At which biaxial strain in the (0001) plane does the volume per atom of AlGaBi2 (P3m1) reach 32.3 Å³, within 0.1 Å³? Calculations with PBEsol in VASP answer this. The calculations are limited to 0, +1, +2 and +3 %.

A first calculation at 0 % yields 31.8 Å³. +2 % is run next, because the value is too low and stretching a crystal usually gives it more volume. It gives 32.8 Å³. A linear estimate from the last two runs puts the target at about +1.0 %, so we run the closest setting, +1 %, and get 32.3 Å³. That is within tolerance, so no further run is needed. The search took three runs.